Among 14 crystals that contain potassium, the goal is a formation energy of −0.9093 eV/atom, within 0.1000 eV/atom. Candidates are calculated individually with PBEsol using the unnamed code. Earlier calculations give the mean nearest-neighbour distance for every candidate, listed below.

| candidate | structure | mean nearest-neighbour distance (Å) |
|---|---|---|
| KNaBi8I2O12 | Immm | 2.349 |
| KLaSn2Se6 | P4/mmm | 2.841 |
| KLaTaBiO6 | P4mm | 2.164 |
| KLaTiO4 | P4/nmm | 2.108 |
| KSbO3 | R-3 | 2.123 |
| K2Al3Ga3 | R3m | 2.830 |
| K2Ge2Pb2O7 | P-3 | 1.981 |
| Cs3KTl4O4 | P1 | 2.508 |
| KBiF4 | Cmmm | 2.309 |
| K2SiF6 | Fm-3m | 1.965 |
| CsKTl2O2 | P-1 | 2.484 |
| KNaFeF4 | I4mm | 2.118 |
| ThKCuS3 | Cmcm | 2.540 |
| Cs3K2AgSb2 | R-3m | 3.301 |

Among crystals that contain potassium, the earlier results show a trend: a larger mean nearest-neighbour distance mostly comes with a higher formation energy. This tells us where to look.

Starting with KSbO3, the calculated formation energy is −1.6690 eV/atom.

The value is below the target. A crystal with a larger mean nearest-neighbour distance is needed, so I took KNaBi8I2O12 (mean nearest-neighbour distance of 2.349 Å), and it gives −1.0977 eV/atom.

The linear estimate from the last two results is a mean nearest-neighbour distance of roughly 2.424 Å. CsKTl2O2, with 2.484 Å, is the closest of those left, and its result is −0.9728 eV/atom.

This crystal matches the target within tolerance, which ends the search.